Using PBE in Quantum ESPRESSO, we search for the pressure at which the volume per atom of ZnPbTe2 (I4/mcm) equals 25.78 Å³ within 0.30 Å³. The settings you can choose from are 0, 2, 4 and 8 GPa, and nothing in between can be run.

Our first run is at 4 GPa. The result is 26.60 Å³.

We move to 8 GPa, since the value so far is too high and pressure lowers the volume per atom. This run gives 25.05 Å³. The search ends without a match. The target of 25.78 Å³ lies between the results for 4 GPa and 8 GPa, which are neighbours among the available settings, and both miss the tolerance. Of the two, 8 GPa comes closest with 25.05 Å³. Drawing a straight line between them puts the target at about 6.1 GPa.